Using PW91 in SIESTA 5.4.2, we look for the biaxial strain in the (001) plane that brings the minimum direct gap of AlInP2 (P-4m2) to 1.601 eV, allowing a tolerance of 0.005 eV. It should be kept in mind that the calculations were restricted to -0.8, 0, +0.8 and +1.6 %.

We begin at 0 %, where the calculation yields 1.633 eV.

Being above the target, this result calls for a second run to fix the direction. At +0.8 %, the value is 1.602 eV. That result is close enough to the target, so no further runs are needed. In total the search took two runs.